# Selecting a crystal from crystals of space group Pm-3m by its maximum zone-centre phonon frequency without LO shift

We search 13 crystals of space group Pm-3m for a crystal with a maximum zone-centre phonon frequency without LO shift of 626.88 cm⁻¹, accepting deviations up to 40.00 cm⁻¹. Each candidate is calculated separately with r2SCAN in VASP.

The following table lists the mean nearest-neighbour distance of each candidate, as known from earlier calculations.

\begin{tabular}{lr}
\hline
candidate & mean nearest-neighbour distance (Å) \\
\hline
CeB6 & 1.84 \\
Cs3TeF & 3.17 \\
K3AuO & 2.83 \\
Rb3TeF & 2.99 \\
Ba3AsN & 2.93 \\
K3TeF & 2.85 \\
LaB6 & 1.86 \\
Cd3HgO4 & 2.38 \\
Sc3GaO & 2.35 \\
NbV3C4 & 2.13 \\
Pd3PtSi8 & 2.50 \\
Lu3InN & 2.53 \\
Ti3AlN & 2.23 \\
\hline
\end{tabular}

The choice of candidate follows a trend seen in earlier results for crystals of space group Pm-3m: where the mean nearest-neighbour distance is larger, the maximum zone-centre phonon frequency without LO shift is mostly lower. The first candidate is Lu3InN, for which the maximum zone-centre phonon frequency without LO shift comes out as 440.82 cm⁻¹. The result is below the target, so we continue with Sc3GaO, a candidate with a smaller mean nearest-neighbour distance (2.35 Å), and obtain 521.60 cm⁻¹. From the last two results on a straight line, the target lies at about 2.12 Å in mean nearest-neighbour distance. The run on NbV3C4 (2.13 Å) gives 716.88 cm⁻¹. By a straight line through the last two results, the target lies near a mean nearest-neighbour distance of 2.23 Å. Ti3AlN comes closest among the rest (2.23 Å) and gives 643.22 cm⁻¹. This crystal thus meets the target within the tolerance, which concludes the search after four runs.